### Searching crystals that contain arsenic for a given volume per atom

The question addressed here is which of 12 crystals that contain arsenic reaches a volume per atom of 26.290 Å³, allowing a deviation of 0.700 Å³. Candidates were calculated singly with PET-OMat-S in UPET. For every candidate, the mean atomic mass is known beforehand and given below.

| candidate | mean atomic mass (u) |
|---|---|
| CoAgAs4 (P2_1/c) | 77.75 |
| Ca3Zn6BiAs3P2 (P31m) | 67.21 |
| Ga4Sb4As3P5 (Cm) | 71.60 |
| Na6AsPO8 (P23) | 23.24 |
| In2SbAs (Ima2) | 106.58 |
| Zn3As2 (P4_2/nmc) | 69.20 |
| AlGa6Sb4As3 (R3m) | 82.65 |
| Ga3SbAs2 (I-4m2) | 80.13 |
| Ga4SbAs3 (Cm) | 78.18 |
| Nb8As3P5 (Cm) | 70.18 |
| ZnAsS (Pnma) | 57.45 |
| Sr2As (I4/mmm) | 83.39 |

In earlier results for crystals that contain arsenic, crystals with a higher mean atomic mass have mostly shown a larger volume per atom. This observation is used to choose among the candidates.

For Nb8As3P5, the first candidate, the calculated volume per atom is 16.799 Å³. As the result falls short of the target, the search moves to a higher mean atomic mass. The next candidate, In2SbAs (106.58 u), yields 33.059 Å³. Linear estimate from the last two points: target at a mean atomic mass of about 91.43 u. Closest remaining candidate: Sr2As, at 83.39 u. Result: 33.587 Å³. Against the rule of thumb, Sr2As takes the result further from the target. This indicates that the mean atomic mass does not account for everything, and the search is continued. To lower the result, a candidate with a lower mean atomic mass is needed. Ga4Sb4As3P5, at 71.60 u, gives 25.217 Å³. To raise the result, a candidate with a higher mean atomic mass is needed. Ga4SbAs3, at 78.18 u, gives 25.322 Å³. The value lies below the target. Ga3SbAs2, whose mean atomic mass is higher at 80.13 u, is therefore calculated next and gives 25.835 Å³. This crystal meets the target within the tolerance and is the one sought.